# Mean nearest-neighbour distance screening of crystals that contain hafnium

Goal: pick, from 13 crystals that contain hafnium, a crystal with a mean nearest-neighbour distance of 2.62 Å within 0.03 Å. The mean nearest-neighbour distance comes from PET-MAD-S 1.6 runs in UPET 0.3.1, one candidate at a time.

We have the mean atomic mass for all candidates in advance, as listed here.

| candidate | structure | mean atomic mass (u) |
|---|---|---|
| HfTi7S8 | P-6m2 | 48.13 |
| HfTi3Si4 | Pmmm | 54.30 |
| ZrHf3O8 | Pmm2 | 62.89 |
| HfV2H4 | I4_1/a | 40.63 |
| HfGe2N4 | I-42d | 54.25 |
| HfTaSi | Amm2 | 129.17 |
| BaCaZrHfO6 | Pmmm | 54.31 |
| HfNbN2 | C2/m | 74.85 |
| Hf2Si3Ge5 | R3m | 80.44 |
| ZrHf2NbSi4 | Pmm2 | 81.68 |
| HfV3N4 | R-3m | 48.42 |
| Hf2TiN3 | P-3m1 | 74.48 |
| ZrHfSi2Ge4O16 | C2/m | 36.35 |

The choice draws on earlier results for crystals that contain hafnium: where the mean atomic mass is higher, the mean nearest-neighbour distance is mostly larger as well.

First, HfTaSi yields 2.75 Å. Above target. Next comes Hf2Si3Ge5, with a lower mean atomic mass (80.44 u), and the result is 2.45 Å. That is too low, so the next candidate has a higher mean atomic mass: ZrHf2NbSi4, at 81.68 u. It gives 2.65 Å. This crystal fits the target of 2.62 Å, and the search stops here.